We search 12 crystals of three elements for a longitudinal speed of sound of 6.62 km/s, with a tolerance of 0.20 km/s, calculating one candidate at a time with SevenNet-l3i5 in SevenNet 0.13.0.

Each candidate is listed below together with its mean atomic mass, which is known in advance.

```
candidate,structure,mean atomic mass (u)
Si5SnC6,P31m,27.60
W3PN2,P-62c,101.75
AlCu2Rh,P4/mmm,64.25
Pt2SiGe3,Pn-3m,106.02
PdIrRe6,P-6m2,176.99
TiMoC,R3m,51.94
MgGeO3,Pnma,28.99
ZrHfS4,P2_1/m,66.33
Mn2CoNi,P2/m,56.88
TaNbN2,P4/mmm,75.47
AgAu2Pd,P-6m2,152.06
Zr3SiC4,P-43m,43.73
```

For crystals of three elements, previous calculations suggest that as the mean atomic mass rises, the longitudinal speed of sound tends to fall. We choose the next candidate on that basis.

For MgGeO3, the first candidate, the calculated longitudinal speed of sound is 8.06 km/s. This is too high, so the next candidate should have a higher mean atomic mass: ZrHfS4, with 66.33 u. It gives 4.70 km/s. The last two results, joined by a straight line, point to a mean atomic mass near 44.99 u. We therefore try Zr3SiC4 (43.73 u), the nearest remaining candidate, and obtain 6.32 km/s. After three runs, the search stops without a match. Judging by the results so far and the rule that guided the search, the crystal we want should have a mean atomic mass between 28.99 u and 43.73 u, but none of the untried candidates falls in that range. The closest result was that of Zr3SiC4, at 6.32 km/s.